Here's the question: at which share of Ge replaced by Si does the density of Ge4Sn (C2/m) reach 3.56 g/cm³, to within 0.10 g/cm³? We answer it with GFN1-xTB calculations in tblite. Here the choice is fixed in advance: a run is possible at 0, 12.5, 50, 87.5 and 100 % and at no other setting.

We start at 12.5 % and get 5.05 g/cm³.

The result is too high. To find out which way to go, we need a second point, taken at 87.5 %, and it comes out at 3.52 g/cm³.

So we are within the tolerance of the target and can stop here.

Between the runs, an interpolation puts exactly 3.56 g/cm³ at about 85.5 %.